The question is which strain along [001] under uniaxial stress brings the density of Ca3Cu2Cl2O4 (I4/mmm) to 3.970 g/cm³, with a tolerance of 0.008 g/cm³. It is answered with r2SCAN calculations in the unnamed plane-wave code. The available settings are limited to -2.4, -1.2, 0, +1.2 and +2.4 %.

The first run, at 0 %, gives 4.007 g/cm³.

The value so far is too high. Since stretching a crystal usually lowers its density, the next setting is +2.4 %, which gives 3.928 g/cm³.

Fitting a straight line to the last two results puts the target near +1.1 %. The run is made at +1.2 %, the nearest available setting, giving 3.966 g/cm³.

The value falls inside the tolerance, which ends the search.